Searching crystals of space group I-4m2 for a target heat capacity at 300 K

We search 10 crystals of space group I-4m2 for a heat capacity at 300 K of 23.9 J/(K·mol of atoms), with a tolerance of 0.3 J/(K·mol of atoms), calculating one candidate at a time with PET-OMAD-S in UPET.

The mean atomic mass needs no calculation, as it is known for all candidates. It is shown in the table below.

```
candidate  mean atomic mass (u)
TiNiRuSi2                 52.76
ScAl2N3                   23.49
Zn3Te2S                   80.57
Ga3Sb2As                  87.94
BeCd2Te2S                 86.85
YScP2O8                   26.98
HfNiRuSi2                 78.88
GaIn2AsP2                 72.71
ZrNiRuSi2                 61.43
In3P2N                    70.07
```

In earlier results for crystals of space group I-4m2, crystals with a higher mean atomic mass have usually had a higher heat capacity at 300 K. The search makes use of this trend.

For TiNiRuSi2, the first candidate, the calculated heat capacity at 300 K is 21.9 J/(K·mol of atoms). To bring the value up, we pick a crystal with a higher mean atomic mass: In3P2N, at 70.07 u. This gives 22.0 J/(K·mol of atoms). The result is below the target, so we move to a crystal with a higher mean atomic mass. We choose BeCd2Te2S (86.85 u), which gives 23.1 J/(K·mol of atoms). The value lies below the target, and the next choice is therefore Ga3Sb2As, with a higher mean atomic mass of 87.94 u. Its result is 23.8 J/(K·mol of atoms). That matches the target of 23.9 J/(K·mol of atoms) within the tolerance, and the search is complete after four runs.